### The mean nearest-neighbour distance we want: a search through crystals of space group Imm2 that contain arsenic

I search 12 crystals of space group Imm2 that contain arsenic for a mean nearest-neighbour distance of 2.5004 Å, within 0.0070 Å. Each candidate gets its own LDA calculation in CP2K. The table below lists the mean atomic mass of each candidate, which is already known.

\begin{tabular}{lr}
\hline
candidate & mean atomic mass (u) \\
\hline
Ga2InSbAs2 & 87.64 \\
In5AsP4 & 77.29 \\
Ga3AsP2 & 57.67 \\
Al3AsP2 & 36.30 \\
Ga5Sb3As2 & 86.37 \\
Ga3In2As3P2 & 72.55 \\
Ga3As2P & 65.00 \\
AlGa2In2As5 & 77.07 \\
Al2GaIn2As5 & 72.79 \\
In3AsP2 & 80.22 \\
Al2GaAs2P & 50.75 \\
AlIn2As2N & 70.08 \\
\hline
\end{tabular}

Among crystals of space group Imm2 that contain arsenic, a higher mean atomic mass mostly goes with a larger mean nearest-neighbour distance, according to earlier results. That guides which candidate I try. I start with AlIn2As2N, which gives 2.3067 Å. The result falls short, so a crystal with a higher mean atomic mass comes next. For Ga2InSbAs2 (87.64 u) I get 2.4990 Å. This lies within the tolerance, so the search ends with this crystal after two runs.